# Search among crystals that contain copper for a wanted density

The aim is to identify, among 14 crystals that contain copper, one with a density of 4.11 g/cm³ (within 0.40 g/cm³), calculating candidates one after another with PBE in VASP. Below, the candidates are listed together with their mean atomic mass, which is known beforehand.

| candidate | structure | mean atomic mass (u) |
|---|---|---|
| AlCuAg | I4mm | 66.1 |
| CuIrW2 | Pmm2 | 155.9 |
| GaCuO2 | P3m1 | 41.3 |
| ScAl8Cu4 | I4/mmm | 39.6 |
| CuAg3Au8 | C222 | 163.6 |
| CoCuSn | P6_3/mmc | 80.4 |
| NbCuRhRu | P4mm | 90.1 |
| In3CuAu2PdSn | Pmm2 | 128.4 |
| Co2Ni2Cu3Pd | Pmm2 | 66.5 |
| CuH2 | P4_2/mnm | 21.9 |
| Ba2CuSb2O6 | I4/mmm | 61.6 |
| Cu3Pd3Sn2 | R-3m | 93.4 |
| NiCu | P3m1 | 61.1 |
| AlCu7 | P2/m | 59.0 |

For crystals that contain copper, earlier results indicate that the density is mostly higher where the mean atomic mass is higher. This relation was used to choose candidates. First in line is Co2Ni2Cu3Pd, yielding 9.29 g/cm³. The value lies above the target. The search therefore moves to CuH2, whose mean atomic mass of 21.9 u is lower, and obtains 4.16 g/cm³. This crystal is therefore the one sought, and the search ends here.